Screening crystals that contain boron for a crystal with a given minimum direct gap

The task is to pick, from 9 crystals that contain boron, a crystal with a minimum direct gap of 2.6 eV within 0.1 eV. We calculate the minimum direct gap with PBEsol0 in PySCF, one candidate at a time. The geometries used here come from an earlier relaxation with PBEsol.

We already know the mean atomic mass of every candidate, as the table below shows.

<table>
<tr><th>candidate</th><th>structure</th><th>mean atomic mass (u)</th></tr>
<tr><td>B2SbP</td><td>P-4m2</td><td>43.59</td></tr>
<tr><td>AlBAs2</td><td>R3m</td><td>46.91</td></tr>
<tr><td>AlBN2</td><td>P-4m2</td><td>16.45</td></tr>
<tr><td>GaBAs2</td><td>P-4m2</td><td>57.59</td></tr>
<tr><td>AlBAs2</td><td>P-4m2</td><td>46.91</td></tr>
<tr><td>BN</td><td>wurtzite</td><td>12.41</td></tr>
<tr><td>GaBP2</td><td>P-4m2</td><td>35.62</td></tr>
<tr><td>ScIn2BN4</td><td>P3m1</td><td>42.68</td></tr>
<tr><td>B2PN</td><td>P3m1</td><td>16.65</td></tr>
</table>

The choice is guided by a trend seen in earlier results for crystals that contain boron: a higher mean atomic mass mostly comes with a smaller minimum direct gap.

1. For GaBP2, the first candidate, the result is 2.1 eV.
2. This is too low, so we turn to a crystal with a lower mean atomic mass: B2PN, with 16.65 u. It gives 2.6 eV.

With 2.6 eV, B2PN reaches the target of 2.6 eV, and we stop after two runs.